Which of the crystals of space group Fm-3m has the wanted Young's modulus

Target: a Young's modulus of 274.05 GPa, give or take 9.00 GPa. Candidates: 13 crystals of space group Fm-3m. Method: LDA in VASP, one crystal per run. Here is the formation energy of each candidate, known from earlier calculations:

| candidate | formation energy (eV/atom) |
|---|---|
| Cs2NaScF6 | -3.56 |
| Tl2TeCl6 | -0.95 |
| Ba2ZrTiO6 | -3.62 |
| Ba2ZrSnO6 | -3.18 |
| Sc6In2CN | -1.07 |
| SrTi2PbO6 | -3.14 |
| SrCaTi2O6 | -3.56 |
| LiAg7 | -0.07 |
| LiHf2BiO6 | -2.83 |
| Ba6GeSnO2 | -1.57 |
| Mg6SiTe2C | -0.28 |
| SrZr2PbO6 | -3.22 |
| BaSrTi2O6 | -3.56 |

Earlier results for crystals of space group Fm-3m show that those with a higher formation energy mostly have a lower Young's modulus. That guides the choice here.

We start with Sc6In2CN, which gives 221.71 GPa. Below target. Next is Ba6GeSnO2, with a lower formation energy of -1.57 eV/atom. Result: 70.38 GPa. Ba6GeSnO2 moves us away from the target instead of toward it. The formation energy alone does not settle it. We go on searching. Since that is too low, we pick a crystal with a lower formation energy, namely Ba2ZrTiO6 at -3.62 eV/atom. It gives 279.74 GPa. That settles it. This crystal is the one looked for.